**A search among crystals of four elements for a chosen minimum direct gap**

Of 14 crystals of four elements, the aim was to identify one with a minimum direct gap of 0.948 eV, to within 0.100 eV. The minimum direct gap was obtained with PBE in VASP, candidate by candidate. Earlier calculations had provided the formation energy for every candidate. These values are given in the following table.

```
candidate    structure  formation energy (eV/atom)
Zn3Cd3Se2S4       P3m1                      -0.662
LiZr2BiO6       P4/mmm                      -2.452
Al5GaAs4P2          Cm                      -0.504
Mg2HfTiO6         Pmm2                      -2.822
AlNi2SbO6           R3                      -1.504
Ba2MgB6O12         R-3                      -2.664
MgSnTeSe          P3m1                      -0.588
Al3GaB2P6           Cm                      -0.335
NaCaIn3P4        P-43m                      -0.341
LiHf2AlO6         Pmm2                      -2.902
ZrHfSi2O8        P-4m2                      -2.588
MgZrAl2O6          R32                      -2.968
Zn2Hg3PbS6        P3m1                      -0.341
Na2Sb2SeO3        Imm2                      -1.082
```

In selecting candidates, I relied on the trend found earlier for crystals of four elements: those with a higher formation energy mostly showed a smaller minimum direct gap.

First, LiZr2BiO6 was calculated, with a result of 2.391 eV. The result was too high. A candidate with a higher formation energy was therefore chosen, AlNi2SbO6 at -1.504 eV/atom, and it gave 0.929 eV. The search therefore ended with this crystal, which came within the tolerance of the target.